**Search among crystals that contain yttrium for a given elastic constant C33**

Which of 13 crystals that contain yttrium has an elastic constant C33 of 300 GPa, within 10 GPa? The elastic constant C33 is calculated for one candidate at a time with PET-OMat-S in UPET 0.3.1.

The table below lists the formation energy for each candidate, taken from earlier calculations.

| candidate | formation energy (eV/atom) |
|---|---|
| Y4MgScRu2 (R-3m) | -0.09 |
| Y2Mn2N3Cl3 (P-6m2) | -1.00 |
| YVAl6 (I4mm) | -0.26 |
| YScN2 (P4/mmm) | -1.80 |
| YAl2GaN4 (P3m1) | -1.09 |
| SrY2Si2 (P4mm) | -0.27 |
| Y2Pt2BiSb (R3m) | -1.11 |
| YTiSn (P4/nmm) | -0.55 |
| YSc4N5 (I4/mmm) | -1.89 |
| YMgPt (P-62m) | -0.96 |
| Y2ScAlIn4N8 (P3m1) | -0.69 |
| YAl8Co4 (I4/mmm) | -0.52 |
| YInN2 (P-3m1) | -0.77 |

Earlier results for crystals that contain yttrium show that those with a higher formation energy mostly have a lower elastic constant C33. This guides the choice of candidate. For YAl8Co4, the first candidate, the elastic constant C33 comes out at 264 GPa. With the result below the target, YInN2 follows, having a formation energy of -0.77 eV/atom, which is lower. Its result is 297 GPa. That result is within the tolerance, and this crystal is therefore the one sought.